This workflow searches for the pressure that brings the lattice parameter b of TaWMo2Si8 (Cmm2) to 7.8672 Å (tolerance 0.0030 Å). Each run is a PBEsol calculation in VASP. The permitted settings are fixed at 0, 1.5, 3 and 6 GPa, and no other values can be requested.

The first run, at 0 GPa, gives 7.8984 Å. At this point the result is too high. It is known that pressure usually shortens the lattice parameters, so the search moves to 1.5 GPa, obtaining 7.8830 Å. A straight line through the last two runs reaches the target at about 3.0 GPa. The nearest available setting is 3 GPa, which gives 7.8680 Å. As this falls within the tolerance, the search is complete after three runs.

All runs from this workflow are summarised in the following table, in order of execution.

```
pressure (GPa)   b (Å)
0               7.8984
1.5             7.8830
3               7.8680
```